Which of the crystals of space group I-42d has the wanted volume per atom

To find which of 12 crystals of space group I-42d had a volume per atom of 21.119 Å³ (tolerance 1.000 Å³), I calculated the volume per atom candidate by candidate using VASP 6.6.1 with PBE.

Here is the mean atomic mass for each candidate, which was known beforehand.

| candidate | mean atomic mass (u) |
|---|---|
| ZnBeO2 | 26.60 |
| ZnSnSb2 | 106.90 |
| LiInTe2 | 94.24 |
| MgCdTe2 | 97.98 |
| ZnSnP2 | 61.51 |
| SiTe2 | 94.43 |
| CrS2 | 38.71 |
| La2CdSe4 | 100.87 |
| AlCuO2 | 30.63 |
| ZnSnAs2 | 83.48 |
| MgSiP2 | 28.58 |
| MgSnP2 | 51.24 |

I relied on a trend seen in earlier results for crystals of space group I-42d: a higher mean atomic mass mostly came with a larger volume per atom. I started with ZnBeO2, which gave 9.301 Å³. That was too low, so I took a crystal with a higher mean atomic mass next: ZnSnP2, with a mean atomic mass of 61.51 u. It gave 23.244 Å³. The last two points, on a straight line, pointed to a mean atomic mass of about 56.19 u. Among the remaining crystals, MgSnP2 with 51.24 u was closest. It gave 25.531 Å³. The step to MgSnP2 led away from the target, against expectation, so the mean atomic mass did not tell the whole story. The search continued. Since the value was too high, I went for CrS2, with a lower mean atomic mass of 38.71 u. It came out at 24.636 Å³. That was too high, so I took a crystal with a lower mean atomic mass next: MgSiP2, with a mean atomic mass of 28.58 u. It gave 21.157 Å³. The result was within the tolerance, so the search among the crystals ended here after five runs.